At which share of Sn replaced by Si does the volume per atom of Ge11Sn5 (Pm) reach 23.8 Å³, within 0.2 Å³? We answer this with calculations using r2SCAN in GPAW. The available settings are 0, 40, 60, 80 and 100 %, and runs can only be done at these values.

We start at 0 % and get 26.5 Å³. Here is what we know so far: the first run used the end of the range, and its value is too high. The remaining settings all lie on one side of it. Trying 40 % next, we get 24.6 Å³.

With a straight line through the two latest results, we expect the target near 57 %. The nearest setting we have is 60 %, and there we get 23.7 Å³. Good, that lies within the tolerance of the target value. The search ends here.